### Finding the biaxial strain in the (0001) plane that gives MoN2 (P-6m2) the volume per atom we want

We want the biaxial strain in the (0001) plane at which the volume per atom of MoN2 (P-6m2) reaches 9.59 Å³, within 0.02 Å³, and we find it with PBEsol calculations in VASP. The runs are limited to 0, +0.75, +1.5 and +2.25 %, and nothing in between.

Our first try is at 0 %, and it comes out at 9.32 Å³.

Right now we are too low. Here the physics helps: stretching a crystal usually gives it more volume. That points us to +1.5 %, which gives 9.55 Å³.

That step goes the right way but not far enough, so we push on to +2.25 %, which gives 9.66 Å³.

We end up stuck between +1.5 % and +2.25 %. They are neighbours, and 9.59 Å³ lies between their results, yet neither is within the tolerance. +1.5 % comes closest with 9.55 Å³. A straight line between the two puts the target at roughly +1.77 %.